Screening platinum-doped crystals by substitution energy

Goal: among 8 platinum-doped crystals, one with a substitution energy of -1.932 eV, within 0.200 eV. The substitution energy is calculated per candidate with r2SCAN in the unnamed code.

Known values of the distance to the site's neighbours from earlier calculations are given for all candidates in the table below.

| candidate | crystal structure | defect | mean distance to neighbours (Å) |
|---|---|---|---|
| TiO2 | I4_1/amd | Pt-doped, cell of 30 atoms | 1.99 |
| AlNi | CsCl type | Pt-doped, cell of 32 atoms | 2.58 |
| IrRu | Cm | Pt-doped, cell of 30 atoms | 2.73 |
| Ni3Si | Cu3Au type | Pt-doped, cell of 32 atoms | 2.53 |
| Cr3Ir | Pm-3n | Pt-doped, cell of 32 atoms | 2.60 |
| Nb | bcc | Pt-doped, cell of 32 atoms | 2.85 |
| NbN | NiAs type | Pt-doped, cell of 36 atoms | 2.38 |
| In3Ni2 | P-3m1 | Pt-doped, cell of 30 atoms | 2.82 |

Earlier results for platinum-doped crystals suggest a rule. Those with a larger distance to the site's neighbours mostly show a lower substitution energy, and this steers the choice.

1. Starting with Pt-doped Ni3Si, we get 0.140 eV.
2. The result exceeds the target. We pick a crystal with a larger distance to the site's neighbours, Pt-doped IrRu at 2.73 Å, and obtain 0.402 eV.
3. The result for Pt-doped IrRu moved away from the target, against the rule of thumb. The distance to the site's neighbours is therefore not all that counts, and the search goes on. We need a lower value and therefore a larger distance to the site's neighbours. The next candidate, Pt-doped Nb (2.85 Å), yields -1.869 eV.

The result matches the target of -1.932 eV, so this is the crystal sought. The search ends after three runs.